This record asks which of 11 crystals of space group P3m1 that contain selenium has a band gap of 1.71 eV, to within 0.10 eV. The band gap is calculated for one candidate at a time with HSE06 in the unnamed plane-wave code. The calculations use structures previously relaxed with a different method, PBE. Known values of mean atomic mass for all candidates:

| candidate | mean atomic mass (u) |
|---|---|
| MgZnSeS | 50.18 |
| Cd2TeSe | 107.85 |
| Mg3SeS2 | 36.00 |
| Sn2PbTe2Se | 129.80 |
| ZnSn2Te2Se | 106.16 |
| LiYTeSe | 75.60 |
| LiInTeSe | 82.08 |
| Hg3SeS2 | 124.14 |
| MgZnSe2 | 61.91 |
| CdHgTeSe | 129.89 |
| CaTiSeO2 | 39.78 |

The choice was guided by earlier results for crystals of space group P3m1 that contain selenium: where the mean atomic mass is higher, the band gap is mostly smaller.

The search begins with Sn2PbTe2Se, whose band gap comes out at 0.47 eV. With the result too low, the next choice is LiInTeSe, which has a lower mean atomic mass (82.08 u). The calculation gives 0.86 eV. As the result falls short of the target, the next candidate has a lower mean atomic mass. MgZnSeS (50.18 u) yields 2.76 eV. Draw a straight line through the last two results. It reaches the target near a mean atomic mass of 67.81 u. The closest remaining candidate is MgZnSe2 (61.91 u), and it gives 2.62 eV. The value is above the target, so LiYTeSe is chosen for its higher mean atomic mass of 75.60 u. Its result is 1.74 eV. That matches 1.71 eV closely enough, so the search stops after five runs.